# A wanted maximum zone-centre phonon frequency without LO shift among crystals of three elements

Among 9 crystals of three elements, I want one whose maximum zone-centre phonon frequency without LO shift is 737.3 cm⁻¹, within 20.0 cm⁻¹. I run PBEsol in VASP, one candidate after another.

The mean atomic mass of each candidate is already known:

| candidate | mean atomic mass (u) |
|---|---|
| Na2HgS2 (I4/mmm) | 62.1 |
| TiPdGe (half-Heusler) | 75.6 |
| MnPtP (half-Heusler) | 93.7 |
| RbHgBr3 (cubic perovskite) | 105.2 |
| Cu3SbTe4 (I-42m) | 102.8 |
| AlB3N4 (P3m1) | 14.4 |
| CsNaH2 (R-3m) | 39.5 |
| Be3CdF8 (C2/m) | 24.3 |
| SrZn2P2 (P-3m1) | 56.1 |

For crystals of three elements, I know from earlier results that the maximum zone-centre phonon frequency without LO shift is mostly lower when the mean atomic mass is higher. I pick candidates accordingly.

1. Cu3SbTe4 comes first. It gives 185.7 cm⁻¹.
2. That is below the target. Next is Na2HgS2, with a lower mean atomic mass of 62.1 u. Result: 371.4 cm⁻¹.
3. Too low a result was obtained, and the next candidate, Be3CdF8, was picked for its lower mean atomic mass of 24.3 u. Its result is 739.0 cm⁻¹.

This crystal meets the target. Done after three runs.